Which of 12 crystals of three elements comes to a minimum optical phonon frequency of 51.58 cm⁻¹, within 4.00 cm⁻¹, was determined through successive PBE+D3(BJ) calculations in SIESTA, one candidate per run.

For each candidate, the volume per atom had already been calculated. These values are as follows.

```
candidate	volume per atom (Å³)
MgCdTe2 (P-4m2)	34.38
BaLiP (P-62m)	25.03
ZnSiN2 (R-3m)	8.62
Sb2Te2Se (R-3m)	29.97
ZnCdO2 (Pmc2_1)	14.19
Na2Cd3Te4 (P-43m)	33.03
RbK5Br6 (C2/m)	36.19
Na6BiSb (P-6m2)	28.82
Al2AsP (R3m)	21.78
Mg3ZnO4 (Pm-3m)	9.58
LaLuO3 (P3m1)	14.62
In5As4P (R3m)	28.26
```

In earlier results for crystals of three elements, the minimum optical phonon frequency mostly falls as the volume per atom rises, and this relation guided which candidate came next.

1. Starting with BaLiP, the calculation gives a minimum optical phonon frequency of 77.06 cm⁻¹.
2. The result lies above the target, and the search moves to a larger volume per atom. For Sb2Te2Se (29.97 Å³) the calculation yields 54.30 cm⁻¹.

Its result meets the target of 51.58 cm⁻¹ within the tolerance, which identifies it as the crystal sought.